PBEsol calculations in GPAW are run one candidate at a time to find which of 13 films that contain bismuth has a work function of 4.14 eV, within 0.02 eV.

Values of the mean nearest-neighbour distance from earlier calculations are collected below for all candidates.

```
candidate        crystal structure                    film  mean nearest-neighbour distance (Å)
LuBi(001)                rock salt                   9.2 Å                               3.0115
CuAuBi(100)                 P4/nmm                  10.5 Å                               2.6905
GaRu2Bi(001)                  P2_1                  10.1 Å                               2.5674
InBi(001)                   P4/nmm                   9.7 Å                               3.0508
NaBi(110)                   P4/mmm                  12.0 Å                               3.3259
KMg3Hg2Bi3(100)                  –  7 Å, Hg at the surface                               3.0548
GaCu2Bi(11-20)               P-6m2                   6.1 Å                               2.5216
InBiTe2(11-20)                R-3m                   6.7 Å                               3.0596
SnBi(11-20)                      –  9 Å, Sn at the surface                               3.0457
Al2GaBi3(010)                 Imm2                   6.7 Å                               2.7476
GaBi(110)              zinc blende                  11.2 Å                               2.7271
PbBi(110)                   P4/mmm                   7.3 Å                               3.3677
GaIn2BiSb2(010)               Imm2                   6.9 Å                               2.7659
```

In earlier results for films that contain bismuth, crystals with a larger mean nearest-neighbour distance mostly show a smaller work function, and the candidates are chosen accordingly.

The search begins with GaIn2BiSb2(010), which gives 4.52 eV. Since the result is too high, InBiTe2(11-20) is chosen for its larger mean nearest-neighbour distance (3.0596 Å). It gives 4.15 eV. That value lies within the tolerance, and the search among crystals ends here after two runs.